# In search of the right biaxial strain in the (001) plane: the minimum direct gap of MgSiO3 (C2/m)

At which biaxial strain in the (001) plane does the minimum direct gap of MgSiO3 (C2/m) reach 4.308 eV, within 0.040 eV? Calculations with PBEsol in VASP are used to answer this question. Within this study, a crystal can be computed at 0, +1.5, +3 and +4.5 % only.

At 0 %, the starting point, the calculation returns 4.802 eV.

Since the first run already used an extreme setting and its result came out too high, there was no choice about the direction of the next step. That step was +1.5 %, with a result of 4.539 eV.

A linear estimate from the two most recent results points to roughly +2.8 %. The closest setting that can be used is +3 %, and it yields 4.282 eV.

The result falls within the tolerance, which concludes the search.